Among 12 crystals of space group R32, the search looks for a band gap of 3.598 eV, within 0.200 eV. Each candidate receives its own calculation with r2SCAN in the unnamed code. Below, the table shows the mean atomic mass of each candidate, available beforehand.

```
candidate    mean atomic mass (u)
GaInS3                         56
InAu6Bi5                      195
ScGa3O6                        35
LaYO3                          55
BaTiAl2O6                      34
VW2N3                          77
BaLa2TiO6                      56
SrSc2ZrO6                      36
Ba2SrPt3Sb3                   146
TaAl5                          53
Ba6Ni5O15                      52
Ti3W5                         133
```

Earlier results for crystals of space group R32 show that those with a higher mean atomic mass mostly have a smaller band gap. This guides the choice of candidates.

Starting with Ba2SrPt3Sb3, the search obtains 0.000 eV. The value is too low, so SrSc2ZrO6, with a lower mean atomic mass of 36 u, comes next and gives 3.688 eV. This matches the target of 3.598 eV, and the search ends after two runs.